The aim is to find the share of F replaced by Cl giving NaF (rock salt) a density of 2.19 g/cm³, accurate to 0.03 g/cm³. Each run is a MACE-MPA-0 calculation in MACE. The runs are restricted to 0, 25, 50, 75 and 100 %. No other settings can be used.

The search begins with a run at 0 %, giving 2.62 g/cm³.

The first setting tried sits at the edge of the range, and the result was too high. Only settings on one side are left to try. 25 % comes next and yields 2.31 g/cm³.

That was a move in the right direction, though not far enough, so we go on to 50 %, which gives 2.18 g/cm³.

That is within the tolerance, and the search is complete.

Interpolated between the runs, the setting for exactly 2.19 g/cm³ is about 48.1 %.